## Matching a target longitudinal speed of sound within a set of crystals that contain gallium

Goal: a longitudinal speed of sound of 4.302 km/s, within 0.070 km/s. Candidates: 10 crystals that contain gallium. Method: PET-OMAD-S in UPET, one candidate per run.

Each candidate has a known mean atomic mass, as follows:

| candidate | structure | mean atomic mass (u) |
|---|---|---|
| Sc2GaBiN4 | C2/m | 53 |
| Ga2InAs3 | P3m1 | 80 |
| Ga7As3N4 | R3m | 55 |
| GaCuO2 | R-3m | 41 |
| Al2GaAg3S6 | P31m | 53 |
| Ga4SbAsP2 | I-42m | 67 |
| AlGa2In2Sb5 | R3m | 100 |
| YGa2 | P6/mmm | 76 |
| HfGaNi2 | Heusler | 91 |
| GaSbP6 | R3m | 47 |

For crystals that contain gallium, a higher mean atomic mass mostly means a lower longitudinal speed of sound. We use this to choose the next candidate.

For Al2GaAg3S6, the first candidate, the longitudinal speed of sound is 5.042 km/s. The result is above the target. Next: a crystal with a higher mean atomic mass, namely Ga4SbAsP2 (67 u). Result: 4.902 km/s. Above the target. Next candidate: Ga2InAs3, with a higher mean atomic mass of 80 u. Result: 4.301 km/s. This is the crystal we wanted. It took three runs.